### Finding a crystal with the wanted volume per atom among crystals of space group Cm

The goal is a volume per atom of 27.4 Å³, within 0.4 Å³, among 13 crystals of space group Cm. We calculate candidates one by one with rev-vdW-DF2 in CP2K. For each candidate we already know the mean atomic mass, as listed below.

| candidate | mean atomic mass (u) |
|---|---|
| AlGaW2S8 | 60.1 |
| Ge2TeS | 76.2 |
| NbMoSe4 | 84.1 |
| W2MoSe2S4 | 83.3 |
| Si3SnC2 | 37.8 |
| TaNbCN | 75.0 |
| In2B2SbN3 | 51.9 |
| Si3Ge2Sn | 58.0 |
| Sn5Se7S3 | 82.8 |
| NbSnSe2S2 | 72.3 |
| Ge2Sb2Se5 | 87.1 |
| W2MoSe3S3 | 88.5 |
| In6Se5S | 93.0 |

For crystals of space group Cm, earlier results link a higher mean atomic mass to a larger volume per atom in most cases, and we pick candidates accordingly.

We start with Si3Ge2Sn, which gives 24.0 Å³. Too low, so we pick NbSnSe2S2, with a higher mean atomic mass of 72.3 u, and get 24.7 Å³. The value falls short, and Sn5Se7S3 (mean atomic mass 82.8 u, which is higher) comes next, giving 25.9 Å³. Since the value is too low, we try Ge2Sb2Se5, which has a higher mean atomic mass (87.1 u). It gives 27.2 Å³. We reach the target with Ge2Sb2Se5 at 27.2 Å³, after four runs in all.